**A target longitudinal speed of sound among crystals of two elements**

Search among 8 crystals of two elements for a longitudinal speed of sound of 5.0 km/s, within 0.1 km/s. Each candidate is calculated separately with r2SCAN, using VASP 6.6.1. The table gives the volume per atom of the candidates, taken from earlier calculations.

```
candidate    structure  volume per atom (Å³)
HfIr3       Cu3Au type                  15.3
SnO2              Pa-3                  11.0
ScH2          fluorite                   9.1
AlP        zinc blende                  20.5
SrH2              Pnma                  14.9
WC           rock salt                  10.4
SiSe2            I-42d                  26.4
TaN          rock salt                  10.7
```

For crystals of two elements, earlier results indicate that the longitudinal speed of sound is mostly lower where the volume per atom is larger. The choice of candidates follows this trend. SiSe2 is calculated first and gives 3.5 km/s. To raise the result, HfIr3 is taken next, with a smaller volume per atom of 15.3 Å³. It gives 5.1 km/s. The tolerance is met, and the search ends with this crystal.